The aim is to find the share of B replaced by Al at which BP (zinc blende) has a mean nearest-neighbour distance of 2.1354 Å, within 0.0200 Å. The mean nearest-neighbour distance is calculated with PBE in CP2K. The available settings are limited to 0, 25, 50, 75 and 100 %.

The first run, at 100 %, gives 2.3853 Å. Settings on only one side remain after the first run, at an extreme setting, returned a value that is too high. Running 75 % next gives 2.1808 Å.

The change was in the right direction, though too small, so 50 % is tried next, with 2.1277 Å. The result lies within the tolerance, so the search stops here.